Our aim was to tune the biaxial strain in the (001) plane until the density of SiGe3O8 (Immm) came within 0.03 g/cm³ of 5.99 g/cm³. All runs were done in GPAW with PBEsol. The calculations could be done at -3, -1.5, 0, +1.5 and +3 % only.

The first run, at 0 %, gives 5.69 g/cm³.

Since stretching a crystal usually lowers its density and our value was too low, it made sense to try -1.5 % next. That run gave 5.84 g/cm³.

A straight line through the last two runs reaches the target at about -3.0 %. The nearest setting we can use is -3 %, and it gives 5.99 g/cm³.

The result at -3 %, 5.99 g/cm³, is within the tolerance, so -3 % is our answer. The search took three runs.